# Which of the crystals of space group P2_1/c has the band gap we need

This search covers 13 crystals of space group P2_1/c and looks for a band gap of 0.5 eV within 0.1 eV, using r2SCAN as implemented in VASP 6.6.1 for one candidate after another. For each candidate, the formation energy is known from earlier calculations and is given in the following table.

| candidate | formation energy (eV/atom) |
|---|---|
| TaAsO | -1.39 |
| LuScAl2S6 | -1.60 |
| Rb2SnI6 | -1.18 |
| BaSnS2 | -1.51 |
| ZrSiO4 | -3.18 |
| NiIrGe2 | -0.33 |
| TaIrO4 | -1.96 |
| Ca2MgWO6 | -3.04 |
| InAgBr4 | -0.91 |
| IrSnSe | -0.47 |
| K2SnI6 | -1.15 |
| TiSiO4 | -3.07 |
| HfSiO4 | -3.27 |

For crystals of space group P2_1/c, earlier results show a band gap that is mostly smaller where the formation energy is higher. We let this guide which candidate to try.

We start with HfSiO4, which gives 3.7 eV. Above target, so we go to IrSnSe, whose formation energy is higher at -0.47 eV/atom. Result: 0.6 eV. That meets the target of 0.5 eV within the tolerance, and the search stops here.